This section searches 9 crystals of space group P3m1 for a minimum optical phonon frequency of 103.66 cm⁻¹ within 3.00 cm⁻¹. Each candidate is calculated in turn with PBEsol in GPAW.

Earlier calculations give the bulk modulus of each candidate, as the following table lists.

| candidate | bulk modulus (GPa) |
|---|---|
| B3SbAsP | 133.4 |
| CuAgI2 | 39.6 |
| Zn2HgTeSe2 | 54.5 |
| Mg4TeSe3 | 44.2 |
| MgZnCd2Te4 | 40.1 |
| Al4As3P | 75.7 |
| YAlN2 | 138.6 |
| Zn3Cd3Se5S | 59.1 |
| VSiC2 | 215.6 |

For crystals of space group P3m1, earlier results link a higher bulk modulus to a mostly higher minimum optical phonon frequency, and the search relies on this link.

We calculate CuAgI2 first and obtain 26.84 cm⁻¹. Since the result is too low, the next candidate has a higher bulk modulus. We choose B3SbAsP (133.4 GPa) and obtain 102.56 cm⁻¹. The result matches the target within the tolerance, which identifies this crystal as the one sought.